# Finding the share of Se replaced by S at which Sn3PbSe4 (Pm-3m) reaches a set Debye temperature

I want the share of Se replaced by S that brings the Debye temperature of Sn3PbSe4 (Pm-3m) to 209.71 K, within 2.00 K, and I find it through PET-OMat-S calculations in UPET. Only the following settings can be used for a run: 0, 25, 50, 75 and 100 %.

Starting at 0 %, I get 202.73 K. Run one was made at the extreme setting and fell short of the target. With the remaining settings all on one side, 50 % came next. Its result was 217.89 K. The straight line through the last two results crosses the target at about 23 %. At the nearest setting, 25 %, I get 209.90 K. With that, the target is met and no further runs are needed.